Looking among 12 crystals of space group Cmmm for a longitudinal speed of sound of 4.292 km/s within 0.100 km/s. Longitudinal speed of sound is calculated for one candidate at a time, with MACE-MPA-0 in MACE.

Mean atomic mass, already known, for each candidate:

```json
[
  {"candidate": "Fe7Pt", "mean atomic mass (u)": 73.2},
  {"candidate": "TiAl2W", "mean atomic mass (u)": 71.4},
  {"candidate": "TiCo2Mo", "mean atomic mass (u)": 65.4},
  {"candidate": "TaMoO4", "mean atomic mass (u)": 56.8},
  {"candidate": "Zr6CN5", "mean atomic mass (u)": 52.4},
  {"candidate": "Mg5ZnO6", "mean atomic mass (u)": 23.6},
  {"candidate": "InPO4", "mean atomic mass (u)": 35.0},
  {"candidate": "TaAlCo", "mean atomic mass (u)": 89.0},
  {"candidate": "MgZnO2", "mean atomic mass (u)": 30.4},
  {"candidate": "Mn3CoIr2Ge6", "mean atomic mass (u)": 87.0},
  {"candidate": "MnCd2Re5Ge4", "mean atomic mass (u)": 125.1},
  {"candidate": "ZrW", "mean atomic mass (u)": 137.5}
]
```

In earlier results for crystals of space group Cmmm, the longitudinal speed of sound is mostly lower when the mean atomic mass is higher. This is used to pick candidates.

First candidate: InPO4, longitudinal speed of sound 7.643 km/s. To bring the result down, MnCd2Re5Ge4 was tried, having a higher mean atomic mass of 125.1 u. It gives 4.272 km/s. 4.272 km/s for MnCd2Re5Ge4 meets the target of 4.292 km/s, after two runs.